# Which value of the share of As replaced by P gives AlInBiAs (R3m) the required volume per atom

In this exercise we ask at which share of As replaced by P the volume per atom of AlInBiAs (R3m) reaches 31.2 Å³, within 0.1 Å³. We answer it with PBE calculations in GPAW. Only the settings 0, 33.3, 66.7 and 100 % are open to us, so we work with these.

As a starting point we take 33.3 %, which gives 30.6 Å³. Too low so far. To see which way the value moves, we make a second run at 0 %, which gives 31.2 Å³. The result falls within the tolerance, so the search is finished after two runs.